## Screening of films with (010) faces that contain oxygen for a specified work function

To find which of 10 films with (010) faces that contain oxygen reaches a work function of 4.6 eV to within 0.1 eV, candidates were calculated in turn using PBEsol as implemented in Quantum ESPRESSO. Earlier calculations give the mean nearest-neighbour distance for each candidate, as shown below.

| candidate | crystal structure | film | mean nearest-neighbour distance (Å) |
|---|---|---|---|
| Li2VMoO4(010) | C2/m | 5.5 Å | 1.92 |
| LiTaO3(010) | Cmcm | 11.3 Å | 1.87 |
| TaCrO4(010) | Cmmm | 13.1 Å | 1.94 |
| RuGeO4(010) | Cmmm | 6.3 Å | 1.86 |
| NbWO4(010) | Cmmm | 10.5 Å | 1.96 |
| Li2FeCoO4(010) | C2/m | 4.2 Å | 1.87 |
| TiVO4(010) | Cmmm | 6.5 Å | 1.83 |
| Ba2CuO3(010) | Immm | 6.2 Å | 2.15 |
| Sr2CuO3(010) | Immm | 5.9 Å | 2.10 |
| HfWO4(010) | Cmmm | 10.4 Å | 1.98 |

Among films with (010) faces that contain oxygen, a larger mean nearest-neighbour distance has in earlier results mostly gone with a smaller work function, which served as a guide in choosing the next candidate.

1. Starting with TiVO4(010), the calculation gives a work function of 5.2 eV.
2. The value being too high, the search turns to LiTaO3(010), which has a larger mean nearest-neighbour distance (1.87 Å). Its calculated value is 5.4 eV.
3. The value for LiTaO3(010) departs from the expected trend, and the mean nearest-neighbour distance is therefore not all that counts. Since the value exceeds the target, the next candidate is NbWO4(010), whose mean nearest-neighbour distance is larger at 1.96 Å. Its result is 4.6 eV.

Its result meets the target of 4.6 eV within the tolerance, which identifies it as the crystal sought.